## The band gap of crystals of four elements and the search for a set value

Among 16 crystals of four elements, we look for a band gap of 2.352 eV. A deviation of up to 0.200 eV is accepted. Candidates are calculated one by one with r2SCAN, using VASP 6.6.1.

From earlier calculations, the formation energy of each candidate is known:

```
candidate    structure  formation energy (eV/atom)
AlHgNO            Pmma                     -1.2215
NiCu2Ag3Sb2        R3m                      0.1469
HfVW2O8          P-4m2                     -2.5727
In4BiSbP2          R3m                     -0.1839
SrLaTi2O6        I-42m                     -3.5593
MgZnCd2O4          R3m                     -1.6753
Al3In2As4P        Imm2                     -0.5294
LiNi3Cu3Ge        Amm2                     -0.0699
Ca10ZnCdO12       C2/m                     -2.9223
Zr3SnPb2O9      P4/mmm                     -2.6463
In4As2PN            P1                     -0.2015
ZnCdHgTe3         Imm2                     -0.4251
SrGe2PbO6        Fm-3m                     -2.0011
YScAl2N4          R-3m                     -1.6094
LaYH2O4             Pm                     -2.8520
MgTiInC          P-6m2                     -0.3847
```

In crystals of four elements, formation energy and band gap mostly move in opposite directions: a higher formation energy goes with a smaller band gap. Earlier results show this, and we use it here. We start with MgZnCd2O4. The result is 0.715 eV. Too low. We move to a lower formation energy and pick Ca10ZnCdO12, whose formation energy is -2.9223 eV/atom. This gives 3.784 eV. From a straight line through the two most recent points, a formation energy of about -2.3404 eV/atom is expected to meet the target. Among those left, HfVW2O8 (-2.5727 eV/atom) is nearest, and its result is 0.000 eV. A straight line through the last two results reaches the target at a formation energy near -2.7900 eV/atom. The closest candidate still left is LaYH2O4 (-2.8520 eV/atom), which gives 4.428 eV. A straight line through the last two results puts the target at a formation energy of about -2.7211 eV/atom. Of the remaining candidates, Zr3SnPb2O9 comes nearest (-2.6463 eV/atom). It gives 2.542 eV. This crystal meets the target of 2.352 eV. The search ends after five runs.